Finding the strain along a shortest lattice vector under uniaxial stress that gives ScTeCl (single layer) a chosen minimum direct gap

For ScTeCl (single layer) we are looking for the strain along a shortest lattice vector under uniaxial stress that gives a minimum direct gap of 2.11 eV, with a tolerance of 0.01 eV. The calculations use PW91 in GPAW 26.7.0. Before any of this, the structures had already been relaxed with r2SCAN. The settings we can run are -2, -1, 0, +1 and +2 %, and those are the only ones available to us.

A first run at −2 % gives 2.15 eV. Starting at the edge of the available settings gave a value above what we want. Nothing lies past that edge, so the search can only continue inward, with 0 %. That run gives 2.11 eV. Close enough, so no further runs are needed.